Which of 16 crystals that contain magnesium has a maximum zone-centre phonon frequency without LO shift of 510.82 cm⁻¹, within 20.00 cm⁻¹? The maximum zone-centre phonon frequency without LO shift is computed one candidate at a time with PET-OMat-S in UPET.

The mean atomic mass is already known for each candidate:

| candidate | structure | mean atomic mass (u) |
|---|---|---|
| La4MgS6O | P6_3mc | 66 |
| MgPb2Se2S | P-3m1 | 105 |
| Mg14ZnIn | Amm2 | 33 |
| MgCdGe2O4 | R3m | 43 |
| LaMgBN | P4/nmm | 47 |
| Mg3ZnTe4 | Pm-3m | 81 |
| Mg2Sn2PbS5 | I4/mmm | 65 |
| LaMg2Pd9 | R-3m | 95 |
| Mg2ZrHfS6 | R3 | 51 |
| MgZn2Hg | Heusler | 89 |
| Ca2MgCdO4 | P3m1 | 35 |
| MgZnSeS | P3m1 | 50 |
| BaMgCd4Sb4 | P2/m | 110 |
| Mg3Te2Se | C222 | 68 |
| MgCdCo2O4 | Pm | 40 |
| Mg3Zn2Hg3Se8 | Cmm2 | 90 |

The choice uses a trend from earlier results for crystals that contain magnesium: where the mean atomic mass is higher, the maximum zone-centre phonon frequency without LO shift is mostly lower.

1. I started with BaMgCd4Sb4. Its maximum zone-centre phonon frequency without LO shift comes out as 146.68 cm⁻¹.
2. Too low. A lower mean atomic mass should help, so the next candidate is Mg3Te2Se, with a mean atomic mass of 68 u. It gives 301.79 cm⁻¹.
3. Fell short. Next, MgCdGe2O4, whose mean atomic mass is lower at 43 u, gives 524.59 cm⁻¹.

It matches 510.82 cm⁻¹, which ends the search after three runs.